I looked among 9 crystals of space group Pmn2_1 for a transverse speed of sound of 1.72 km/s, within 0.07 km/s. The transverse speed of sound was calculated for one candidate after another, with PET-MAD-S 1.6+D3(BJ) in UPET 0.3.1. For each candidate, the mean nearest-neighbour distance is already known from earlier calculations. I collect these values in the following table.

<table>
<tr><th>candidate</th><th>mean nearest-neighbour distance (Å)</th></tr>
<tr><td>NbVO5</td><td>1.757</td></tr>
<tr><td>IrPS</td><td>2.251</td></tr>
<tr><td>In2TeS</td><td>2.665</td></tr>
<tr><td>Cd2TeSe</td><td>2.689</td></tr>
<tr><td>NbIrS</td><td>2.430</td></tr>
<tr><td>In2SeS</td><td>2.564</td></tr>
<tr><td>RuAsP</td><td>2.338</td></tr>
<tr><td>Ga3In3Sb2As2P2</td><td>2.496</td></tr>
<tr><td>ZrTiPt2Si2</td><td>2.510</td></tr>
</table>

I relied on a trend seen in earlier results for crystals of space group Pmn2_1: where the mean nearest-neighbour distance is larger, the transverse speed of sound mostly falls.

For the first candidate, NbIrS, the transverse speed of sound is 2.55 km/s. The result lies above the target, so the next candidate was Cd2TeSe, with a larger mean nearest-neighbour distance of 2.689 Å. Its result is 1.54 km/s. The linear estimate from the last two results is a mean nearest-neighbour distance of about 2.643 Å. Among the remaining crystals, In2TeS with 2.665 Å is nearest, and its result is 1.80 km/s. I made three runs in total and did not find the crystal I was looking for. By the rule behind the search and the values obtained, its mean nearest-neighbour distance should lie between 2.665 Å and 2.689 Å. None of the candidates left untried falls in that window. The nearest value came from In2TeS, with 1.80 km/s.